The biaxial strain in the (0001) plane required for ZnBeTeSe (P3m1) to have an in-plane stress of -2.43 GPa, within a tolerance of 0.20 GPa, is found through a series of optB88-vdW calculations in SIESTA. Calculations are available only at the settings -1.5, -0.75, +0.75 and +1.5 %.

The opening run is made at +0.75 % and gives 0.22 GPa. Physical reasoning fixes the next step. The present value is too high, and more stretching needs more tensile stress, so the search continues with -0.75 %, giving -1.12 GPa. The last two runs, joined by a straight line, point to roughly -2.22 %. At -1.5 %, the closest setting that can be used, the result is -2.46 GPa. This is within the tolerance, and the search ends after three runs.